### Share of As replaced by Sb as a means of setting the transverse speed of sound of BAs (zinc blende)

This entry records the search for the share of As replaced by Sb at which the transverse speed of sound of BAs (zinc blende) reaches 3.95 km/s, within 0.03 km/s. Each run is a PBEsol calculation performed in VASP. Calculations are available only at the following settings: 0, 33.3, 66.7, 83.3 and 100 %.

A first calculation at 66.7 % returns 4.04 km/s. The result lies above the target. To establish the direction of the trend, a second run is performed at 0 %, with the result 4.95 km/s. The change went the wrong way. The setting is therefore moved to the other side, to 83.3 %, where the result is 3.88 km/s. No available setting meets the tolerance. The target of 3.95 km/s lies between the results for the neighbouring settings 66.7 % and 83.3 %, but neither is close enough. The closer of the two is 83.3 %, with 3.88 km/s. Linear interpolation between the two results reaches the target at about 76 %.